Using SevenNet-0 in SevenNet, we calculate the transverse speed of sound of 14 crystals that contain gold one at a time until one reaches 2.228 km/s, within 0.050 km/s. The volume per atom of every candidate is already known from earlier calculations and is collected below.

\begin{tabular}{lrr}
\hline
candidate & structure & volume per atom (Å³) \\
\hline
AlInAu & half-Heusler & 21.8 \\
ScGaAu2O4 & P-3m1 & 13.4 \\
CoCuAuSn & Pmmm & 15.6 \\
Au2HgSiTe3S & Cm & 29.2 \\
AlAuSe2 & R3m & 26.7 \\
ScGaAu2S4 & P-3m1 & 22.5 \\
AgAuPt2 & Pmm2 & 16.7 \\
TiAu4Pt4 & Cm & 16.5 \\
ScFeAu2O4 & C2/m & 13.6 \\
ScAu7Pt & Imm2 & 17.9 \\
NaAuC2N2 & R-3 & 18.6 \\
In2CuAg4Au & Pmm2 & 18.2 \\
CsAuC2N2 & R-3 & 31.5 \\
MnCoNi5Au & Pmmm & 11.8 \\
\hline
\end{tabular}

Earlier results for crystals that contain gold show that those with a larger volume per atom mostly have a lower transverse speed of sound. This trend guides the choice among the candidates.

The first candidate is ScGaAu2O4, and its transverse speed of sound comes out as 2.045 km/s. This is too low, so a crystal with a smaller volume per atom is chosen next: MnCoNi5Au, with a volume per atom of 11.8 Å³. It gives 2.247 km/s. Since this result falls within the tolerance, this is the crystal that was sought, found after two runs.